Question: at which share of Si replaced by Al does the lattice parameter a of CoSiGe (P4/nmm) reach 3.9256 Å, within 0.0070 Å? We answer this with vdW-DF3-opt2 calculations in Quantum ESPRESSO. Runs are only possible at 0, 25, 50, 75 and 100 %.

The first run, at 0 %, gives 3.8550 Å. The opening run used one end of the settings. Its value is below what we want. Only the settings on one side can help now. With 25 %, the result is 3.8844 Å. The last two runs suggest, by a straight line, a setting of about 60 %. The closest we can use is 50 %. It gives 3.9251 Å. This matches 3.9256 Å within the tolerance. No further runs are needed.